Search over strain along [0001] under uniaxial stress for a target volume per atom in ZrTaNb2N4 (P-6m2)

Using Quantum ESPRESSO 7.5 with PBEsol, we locate the strain along [0001] under uniaxial stress at which ZrTaNb2N4 (P-6m2) reaches a volume per atom of 10.819 Å³ to within 0.020 Å³. The available settings are limited to -3, -1.5, 0, +1.5 and +3 %.

Our starting point is 0 %, with a result of 10.712 Å³. So far the result is too low. From physics, stretching a crystal usually gives it more volume. This points to +1.5 %, and the run gives 10.808 Å³. The result meets the target of 10.819 Å³ within the tolerance, so the search stops after two runs.